The aim is to find the share of Zn replaced by Mg at which the lattice parameter a of Zn5CdTe6 (Cm) reaches 23.6359 Å, within 0.0500 Å. This is determined by calculations with SevenNet-l3i5+D3(BJ) in SevenNet. Calculations can be carried out only at the following settings: 0, 20, 60, 80 and 100 %.

The search begins at 0 %, where the result is 22.6598 Å. The value from the first run was too low, and that run already used an extreme setting. So the search can only go one way. 20 % comes next and gives 22.8632 Å. A linear estimate from the last two runs places the target near 96 %. The closest available setting is 100 %, which gives 23.6672 Å. As this is within the tolerance of the target value, no further runs were made. The search required three runs.